The question is which pressure brings the lattice parameter a of In2TeS (Ima2) to 6.6933 Å within 0.0080 Å. I calculate this with r2SCAN in VASP 6.6.1. My calculations cover 0, 1, 2, 3 and 4 GPa and nothing else.

My first run is at 1 GPa and yields 6.8038 Å.

So far the result is too high, and pressure usually shortens the lattice parameters. I therefore tried 3 GPa next and got 6.7286 Å.

Drawing a straight line through the last two results, I expect the target at about 3.9 GPa. At 4 GPa, the nearest setting, I get 6.6928 Å.

This result is within the tolerance, which ends the search after three runs.

The table below lists all runs described above, in the order I made them.

| pressure (GPa) | a (Å) |
|---|---|
| 1 | 6.8038 |
| 3 | 6.7286 |
| 4 | 6.6928 |